The lattice parameter b of AlAgAs2P2 (C2) is to reach 4.3620 Å, within 0.0020 Å, by a suitable choice of pressure. Calculations with MACE-MPA-0 in MACE 0.3.16 find it. The available settings are limited to 0, 0.5, 1 and 1.5 GPa.

Start at 1 GPa: the result is 4.3399 Å. So far the result is too low, and pressure usually shortens the lattice parameters. This points to 0 GPa, which gives 4.3623 Å.

Close enough to 4.3620 Å, within the tolerance. Done. By interpolating between runs, the value 4.3620 Å itself falls at about 0.013 GPa.